The aim here is to find the share of Nb replaced by Ta at which the formation energy of ScNb3Re2 (Imm2) reaches -0.1459 eV/atom, within 0.0020 eV/atom. This is done with calculations using PBE in the unnamed code. Only a fixed set of settings is available for the runs, namely 0, 33.3, 66.7 and 100 %.

At 66.7 %, the first calculation gives -0.1678 eV/atom. The value is below the target. Since a single run does not show the direction, a second run at 100 % is needed, and it gives -0.1929 eV/atom. The last two results suggest, using a straight line, that the target lies at about 38 %. The run at 33.3 %, the nearest available setting, gives -0.1445 eV/atom. The result is within the tolerance, so the search is complete after three runs.